### Finding the biaxial strain in the (001) plane that gives NiPdGe (P4/nmm) a chosen volume per atom

For NiPdGe (P4/nmm), we look for the biaxial strain in the (001) plane that brings the volume per atom to 13.729 Å³, allowing a tolerance of 0.040 Å³. Each run is a PBE calculation in VASP. The settings open to us are limited to -1.5, 0, +1.5 and +3 %, so only these can be considered.

A first run at 0 % gives a value of 13.934 Å³. The result is too high. Physics helps with the next choice here: stretching a crystal usually gives it more volume. Following this, we move to −1.5 %, which gives 13.702 Å³. With this, the target of 13.729 Å³ is met within the tolerance, and we stop.